### The volume per atom across crystals that contain sulfur: looking for a given value

Which of 15 crystals that contain sulfur has a volume per atom of 16.0 Å³, within 0.7 Å³? To find out, I calculated the volume per atom for one candidate at a time. I used PBE+U in VASP. The following table gives the mean atomic mass of each candidate, which is already known.

```
candidate           mean atomic mass (u)
ZnFeS3O8 (C2)                         27
EuHfSe2S (Pnma)                      104
CdZnS2 (P-4m2)                        60
K3GdAs2S8 (C2/c)                      49
Mn2SO4F2 (C2/c)                       27
Gd2SCl4 (C2/c)                        70
NiSO3 (Pnma)                          28
Pb3Te2S (P-3m1)                      151
V2SO6 (P4_2/mnm)                      26
MnSO3F (P2_1/c)                       26
LiGd3GeS7 (P6_3)                      65
Gd3CuSnS7 (P6_3)                      73
Gd8TeS3O8 (P4/mmm)                    80
KGdSiS4 (P2_1/m)                      50
K2CoS2O6 (C2/m)                       27
```

Among crystals that contain sulfur, a higher mean atomic mass mostly goes with a larger volume per atom. This is known from earlier results. It helps us choose the next candidate. First, V2SO6 is calculated. The result is 10.2 Å³. The result falls short of the target. The next crystal needs a higher mean atomic mass. CdZnS2 fits this with 60 u. Its result is 22.7 Å³. A linear estimate from the last two results gives a mean atomic mass of about 42 u. The closest remaining candidate is K3GdAs2S8, at 49 u. Its result is 29.4 Å³. Against the rule of thumb, K3GdAs2S8 moved the result away from the target. This shows that the mean atomic mass is not all that counts. The search is not finished yet. Since the value is too high, the search moves to a lower mean atomic mass. The next candidate is ZnFeS3O8, with 27 u. It gives 15.7 Å³. The target of 16.0 Å³ is met within the tolerance. The search over crystals took four runs.